**Finding the strain along [100] under uniaxial stress that gives Sr2RuO4 (I4/mmm) a chosen density**

Here the task is to find the strain along [100] under uniaxial stress that brings the density of Sr2RuO4 (I4/mmm) to 5.742 g/cm³, with a tolerance of 0.005 g/cm³. The runs are done with PET-OMat-S in UPET. For this question I work with the settings -2, -1, 0, +1 and +2 % only, because those are the ones at which a run can be done.

I begin at −1 %, which gives 5.796 g/cm³.

So far the result is too high, and I know that stretching a crystal usually lowers its density. That points me to 0 %. It gives 5.769 g/cm³.

If the value changed linearly, the target would be reached at about +1.0 %. The closest available setting is +1 %. It gives 5.744 g/cm³.

This is close enough to the target of 5.742 g/cm³, and the search ends after three runs.